**Identification of a crystal of prescribed minimum direct gap among films with (100) faces**

The task is to find, among 10 films with (100) faces, one whose minimum direct gap equals 1.04 eV within 0.05 eV. Each candidate is calculated in turn with VASP 6.6.1 at the PBE level.

Values of the mean nearest-neighbour distance are available for all candidates from earlier calculations. They are set out in the following table.

| candidate | crystal structure | film | mean nearest-neighbour distance (Å) |
|---|---|---|---|
| Mg5Te3Se2(100) | C2/m | 18.3 Å | 2.7528 |
| AlB2N3(100) | I-4m2 | 8.2 Å | 1.5940 |
| Al6Ga4Sb5As5(100) | – | 8 Å, Sb at the surface | 2.4983 |
| Al2GaIn2Sb5(100) | Imm2 | 9.1 Å | 2.7211 |
| Cd3Br4F2(100) | I4/mmm | 8.1 Å | 2.4578 |
| Na2BiSbO4(100) | C2 | 8.8 Å | 2.1247 |
| Al4Ga2Sb3As3(100) | – | 8 Å, Sb at the surface | 2.5000 |
| LaZnSbO(100) | P4/nmm | 6.4 Å | 2.4759 |
| Ga2In3As2P3(100) | Imm2 | 8.3 Å | 2.4904 |
| ZrHfTi2O8(100) | Imm2 | 10.1 Å | 1.9243 |

The choice is guided by earlier results for films with (100) faces, in which the minimum direct gap is mostly smaller where the mean nearest-neighbour distance is larger. A first calculation is made for Al6Ga4Sb5As5(100), giving 0.59 eV. As the value lies below the target, Na2BiSbO4(100) is selected, having a smaller mean nearest-neighbour distance of 2.1247 Å. It gives 1.81 eV. A straight line through the last two results puts the target at a mean nearest-neighbour distance of about 2.3605 Å. Of the candidates left, Cd3Br4F2(100) comes nearest, at 2.4578 Å. It gives 2.33 eV. With Cd3Br4F2(100), the distance to the target increases, so the mean nearest-neighbour distance cannot be the only relevant quantity. The search is carried on. As the value lies above the target, Ga2In3As2P3(100) is selected, having a larger mean nearest-neighbour distance of 2.4904 Å. It gives 1.04 eV. This crystal is accordingly taken as the one that was looked for, and no further crystals are examined.